The biaxial strain in the (100) plane at which Bi2SeO2 (I4/mmm) reaches a target maximum zone-centre phonon frequency without LO shift

Which biaxial strain in the (100) plane gives Bi2SeO2 (I4/mmm) a maximum zone-centre phonon frequency without LO shift of 410 cm⁻¹, within 1 cm⁻¹? We address this with PET-OMat-S calculations in UPET 0.3.1. Calculations are available only at 0, +1, +2 and +3 %.

The first run, at 0 %, gives 416 cm⁻¹.

A value that is too high results from the first, extreme setting. Only the settings on one side stay in play. +1 % follows and gives 410 cm⁻¹. This agrees with the target within the tolerance, and the search ends.